## Finding the right share of S replaced by N for the density of states near the Fermi level of Sc2SnS4 (P4/mmm)

Which share of S replaced by N puts the density of states near the Fermi level of Sc2SnS4 (P4/mmm) at 0.252 states/eV per atom, allowing 0.006 states/eV per atom either way? Runs with r2SCAN+rVV10 in VASP 6.6.1 provide the answer. These calculations start from structures relaxed with r2SCAN. Runs were possible at a fixed set of values, namely 0, 6.25, 12.5 and 25 %.

At 0 %, the first calculation yields 0.285 states/eV per atom.

The first run sat at one end of the range of settings, and its result came out too high. That leaves settings on one side only. The next run, at 6.25 %, gives 0.265 states/eV per atom.

Following a straight line through the last two points leads to about 10.3 %. The nearest setting on offer is 12.5 %, and it yields 0.251 states/eV per atom.

That counts as a match for 0.252 states/eV per atom. The search stops after three runs.